We have 12 crystals of space group P4/mmm and want one with a bulk modulus of 97.90 GPa, give or take 8.00 GPa. Each candidate gets its own PET-OMAD-S calculation in UPET. Each candidate's mean nearest-neighbour distance comes from earlier calculations and appears in the table below.

```
candidate,mean nearest-neighbour distance (Å)
LaPd2Pb,3.050
SrLa,3.737
Ca6AsPCl6,2.813
VPt,2.668
NaPb,3.357
NbAl2Ru3,2.615
CuAu,2.678
Al2RuOs,2.584
LaYSe2,2.929
CsPbBr2Cl,3.109
TiGa,2.774
Sc2AlGaN4,2.137
```

Earlier data on crystals of space group P4/mmm suggest that the mean nearest-neighbour distance and the bulk modulus move apart: a larger mean nearest-neighbour distance mostly comes with a lower bulk modulus. The choice of candidates follows this. The first candidate is SrLa, and its bulk modulus comes out at 18.25 GPa. To raise the value, we try CsPbBr2Cl, with a mean nearest-neighbour distance of 3.109 Å, which is smaller. It returns 21.90 GPa. Since the value lies below the target, we choose Ca6AsPCl6 for its smaller mean nearest-neighbour distance, 2.813 Å. Its result is 43.37 GPa. Too low. We turn to Al2RuOs, whose mean nearest-neighbour distance is smaller at 2.584 Å, and obtain 220.40 GPa. On a straight line, the target sits at a mean nearest-neighbour distance around 2.742 Å. We pick TiGa, whose mean nearest-neighbour distance of 2.774 Å comes closest, and obtain 114.09 GPa. The search rule and the data collected over five runs agree on where to look: a mean nearest-neighbour distance between 2.774 Å and 2.813 Å. The list of untried candidates, however, holds nothing in that interval, and the search ends there. Of all the crystals tested, TiGa comes closest, with 114.09 GPa.